## Adjustment of biaxial strain in the (0001) plane to reach a target volume per atom in LiNbO2 (P6_3/mmc)

For LiNbO2 (P6_3/mmc), the biaxial strain in the (0001) plane is sought at which the volume per atom equals 9.54 Å³ within a tolerance of 0.02 Å³. The volume per atom is calculated with PBE using VASP 6.6.1. Calculations are available only at -1, -0.5, 0, +0.5 and +1 %.

At 0 %, the starting point, the calculation gives 9.71 Å³. Because stretching a crystal usually gives it more volume, a value that is too high points to -0.5 % as the next setting. This run gives 9.62 Å³. A straight line through the two most recent results suggests the target near -0.94 %. The closest available setting is at -1 %, and there the value is 9.54 Å³. With this result inside the tolerance, the search is complete after three runs.